We want to find the strain along [1-100] under uniaxial stress at which NiCu (R-3m) has a Fermi velocity of 3.733 ×10⁵ m/s, within 0.004 ×10⁵ m/s. The runs are done with rev-vdW-DF2, using VASP. The geometry of each crystal comes from an earlier relaxation with LDA. We should keep in mind that runs can only be made at the following settings: -2.4, -1.6, -0.8 and 0 %.

A first run at 0 % yields 3.699 ×10⁵ m/s. The first run used a setting at one end of the available range, and its value came out too low. Only settings on one side remain, so the next run uses −1.6 %. It gives 3.760 ×10⁵ m/s. If we draw a straight line through the last two points, it meets the target near −0.89 %. We take −0.8 %, the closest setting we have, and obtain 3.732 ×10⁵ m/s. This is within the tolerance, and the search is complete after three runs.